For CaF2 (fluorite), the question is which pressure brings the longitudinal speed of sound to 6.61 km/s, within 0.06 km/s. Runs with PBEsol in Quantum ESPRESSO 7.5 settle it. Calculations are available only at the following settings: 0, 4, 8 and 16 GPa.

A first calculation at 8 GPa yields 7.29 km/s.

Too high, then. To learn which way the value moves, a second run is made at 4 GPa, yielding 6.99 km/s.

A straight line through the last two points meets the target at about −1.1 GPa. The nearest available setting, 0 GPa, yields 6.63 km/s.

That is within the tolerance, and the search stops here.